## Which of the crystals that contain gallium reaches a wanted mean nearest-neighbour distance

Here I try to find, out of 14 crystals that contain gallium, one whose mean nearest-neighbour distance is 2.63 Å within 0.03 Å. Each candidate is calculated separately with PBEsol in VASP 6.6.1.

The mean atomic mass of each candidate is already known and is listed below.

| candidate | mean atomic mass (u) |
|---|---|
| Hf4AlGaC2 (P-6m2) | 104.3 |
| GaAlP2 (I-42d) | 39.7 |
| CrGa4 (Immm) | 66.2 |
| Ga4Te2Se3S (Cm) | 80.3 |
| GaIn3Sb2P2 (Fmm2) | 90.0 |
| Na2AlGaO4 (Pc) | 25.8 |
| AlGaInP3 (P3m1) | 50.7 |
| AlGa2InAsP3 (Pm) | 56.1 |
| Sc2GaInO6 (Cm) | 37.0 |
| AlGaCu2Rh2Ru2 (P4mm) | 79.0 |
| MnGaSe2Br (P2/m) | 72.5 |
| Ga2In2Bi3P (Pmm2) | 128.4 |
| Al5GaN6 (R3) | 24.1 |
| Ga2SbP (R-3m) | 73.0 |

In earlier results for crystals that contain gallium, the mean nearest-neighbour distance mostly rises with the mean atomic mass, so a higher mean atomic mass points to a larger mean nearest-neighbour distance. I picked candidates on that basis.

My first calculation is for AlGa2InAsP3 and gives 2.39 Å.

The last result falls short, so I turn to GaIn3Sb2P2, whose mean atomic mass of 90.0 u is higher. This gives 2.53 Å.

Drawing a straight line through the last two results, I expect the target at a mean atomic mass of about 114.2 u. Hf4AlGaC2, with 104.3 u, is nearest and gives 2.42 Å.

Contrary to the rule of thumb, Hf4AlGaC2 took the value further from the target. The mean atomic mass clearly does not decide everything, and I go on. Since the value is below the target, I choose Ga2In2Bi3P, whose mean atomic mass is higher at 128.4 u. Its result is 2.62 Å.

It matches the target of 2.63 Å, so the search ends with this crystal.